This search varies the strain along [0001] under uniaxial stress for NiCu4 (R-3m). The target density is 9.41 g/cm³, within 0.01 g/cm³. Each run is a calculation with PBEsol in VASP. Runs are possible only at -2.4, -1.2, 0, +1.2 and +2.4 %.

Start at 0 %. The run gives 9.36 g/cm³.

The value is too low. We know that stretching a crystal usually lowers its density. So we move to -1.2 %. The result is 9.41 g/cm³. This is within the tolerance. The search ends.